Among 14 crystals of space group Cmmm, we look for a density of 6.8 g/cm³ within 0.3 g/cm³. Candidates are run one after another with SevenNet-0 in SevenNet 0.13.0. The candidates and their known mean atomic masses are as follows.

```
candidate	mean atomic mass (u)
LiTa2AgO6	57.27
BaSrAl8	44.08
Nb2VW3	131.38
FeNi6Pt	75.39
ZrHfS2O2	60.97
HfGe3O8	43.70
LaNiHgSi	106.57
Al4Ni3Pt	59.89
TaPO4	45.99
Nb3MoO8	41.89
TiNb5N6	49.70
TiPt2	146.01
TiNb	70.39
SrCu2O3	43.78
```

Guiding the search is a trend seen earlier in crystals of space group Cmmm, whose members with a higher mean atomic mass mostly show a higher density.

A first run on TiNb5N6 yields 7.5 g/cm³. Above target, so we choose a lower mean atomic mass. Nb3MoO8 (41.89 u) gives 5.6 g/cm³. A linear estimate based on the last two results gives a mean atomic mass of about 46.82 u. Of the remaining crystals, TaPO4 is closest at 45.99 u, and its result is 7.8 g/cm³. Too high. Moving to a lower mean atomic mass, we try HfGe3O8 (43.70 u) and get 6.9 g/cm³. Here the search ends, since this is the crystal that was looked for.